## Matching a target volume per atom within crystals of space group Cmmm that contain platinum

I look for a volume per atom of 12.836 Å³, within 0.100 Å³, among 10 crystals of space group Cmmm that contain platinum. Each candidate is calculated separately with SevenNet-0 in SevenNet 0.13.0. The mean atomic mass of each candidate is already known:

```
candidate	mean atomic mass (u)
Fe7CoPt8	125.66
Fe2CoPt	91.43
MnFe2Ni2Pt3	108.66
Fe7NiPt8	125.64
Mn2Ni9Pt	69.43
MnCo2Pt5	143.53
ZnPt3O6	74.66
Fe2Ni9Pt	69.58
Fe2CoNi2Pt3	109.16
Al4Ni3Pt	59.89
```

Earlier results for crystals of space group Cmmm that contain platinum show that those with a higher mean atomic mass mostly have a larger volume per atom. I use this to choose candidates.

Starting with Fe2Ni9Pt: 11.338 Å³. Below target. The next choice is Fe2CoNi2Pt3, with a higher mean atomic mass of 109.16 u, giving 12.863 Å³. So this is the one, and I stop here.